### Selecting from indium-doped crystals that contain silicon by substitution energy

The task was to identify, among 9 indium-doped crystals that contain silicon, a crystal with a substitution energy of 0.77 eV ± 0.03 eV. I calculated candidates one by one using PET-MAD-S 1.6 in UPET 0.3.1. For each candidate, the change in volume per atom from earlier calculations is as follows.

| candidate | crystal structure | defect | change in volume (%) |
|---|---|---|---|
| PdRuSi4 | R-3m | In-doped, cell of 24 atoms | 2.8 |
| SiGe3 | Cm | In-doped, cell of 36 atoms | 1.3 |
| SiGe2C3 | Cm | In-doped, cell of 36 atoms | 1.9 |
| SiGe5 | Cm | In-doped, +1.5% biaxial strain in the (11-20) plane, cell of 24 atoms | 1.2 |
| Si3Ge4 | R3m | In-doped, cell of 42 atoms | 1.3 |
| Si7Sn | P-43m | In-doped, cell of 32 atoms | 1.9 |
| SrAuSi3 | I4mm | In-doped, cell of 25 atoms | 2.6 |
| Y5Si3 | P6_3/mcm | In-doped, cell of 32 atoms | 1.5 |
| Si3Ge2 | C2/m | In-doped, cell of 40 atoms | 1.2 |

Among indium-doped crystals that contain silicon, earlier results indicate that a larger change in volume per atom usually comes with a higher substitution energy. This tells me which candidate to try.

I started with In-doped PdRuSi4 and obtained 0.84 eV.

Since the value exceeds the target, I took In-doped SrAuSi3, whose change in volume per atom is smaller at 2.6 %. The result was 1.67 eV.

For In-doped SrAuSi3 the value moved the wrong way, so the change in volume per atom is only a rough guide. The search continued. To bring the value down, I picked In-doped SiGe3, with a smaller change in volume per atom (1.3 %), and got 0.47 eV.

The two latest results, joined by a straight line, point to a change in volume per atom of roughly 1.6 %. I chose In-doped Y5Si3, whose change in volume per atom of 1.5 % is closest, and got 0.77 eV.

This is the crystal the search was meant to find, and no further candidates need checking.